Target: a surface energy of 3.086 J/m², within 0.090 J/m², among 13 films with (110) faces that contain molybdenum. Candidates are computed one by one using PBE in VASP 6.6.1.

The mean nearest-neighbour distance of each candidate is known from earlier calculations and listed below.

| candidate | crystal structure | film | mean nearest-neighbour distance (Å) |
|---|---|---|---|
| Ta3Co2Mo(110) | Fmm2 | 4.3 Å | 2.494 |
| Ba2CaMoO6(110) | Fm-3m | 12.0 Å | 2.131 |
| IrMo(110) | Pmma | 7.1 Å | 2.594 |
| WMoSi4(110) | Cmme | 3.9 Å | 2.400 |
| Ti3Co2Mo(110) | Fmm2 | 4.3 Å | 2.342 |
| TiCoAuMo(110) | P4mm | 9.0 Å | 2.529 |
| CoNiMo2(110) | Pmmm | 8.6 Å | 2.543 |
| MoB(110) | I4_1/amd | 5.5 Å | 2.048 |
| W2MoSi6(110) | Fmmm | 7.9 Å | 2.475 |
| MoSO(110) | half-Heusler | 9.8 Å | 2.158 |
| CoMoSi(110) | half-Heusler | 7.8 Å | 2.322 |
| TaWMo(110) | Fmm2 | 5.3 Å | 2.561 |
| W4Mo(110) | C2/m | 4.2 Å | 2.502 |

The choice is guided by earlier results for films with (110) faces that contain molybdenum: where the mean nearest-neighbour distance is larger, the surface energy is mostly higher. The search begins with W2MoSi6(110), at 2.431 J/m². Too low. Next is IrMo(110), with the larger mean nearest-neighbour distance of 2.594 Å, giving 3.107 J/m². This lies close enough to the target of 3.086 J/m², which makes this crystal the answer.